The task was to find, by calculation with PET-OMAD-S in UPET, the pressure at which MgZnCd2Te4 (Pm) has a density of 5.467 g/cm³ within 0.040 g/cm³. Keep in mind that we can run it at 0, 1.5, 3, 4.5 and 6 GPa, and at no other setting.

Starting at 4.5 GPa, the result was 5.788 g/cm³.

The value so far is too high. Since pressure raises the density, the next setting belongs on the side that corrects this, so I tried 1.5 GPa, which gives 5.470 g/cm³. This result is close enough to 5.467 g/cm³, so no further runs are needed. The search took two runs in total.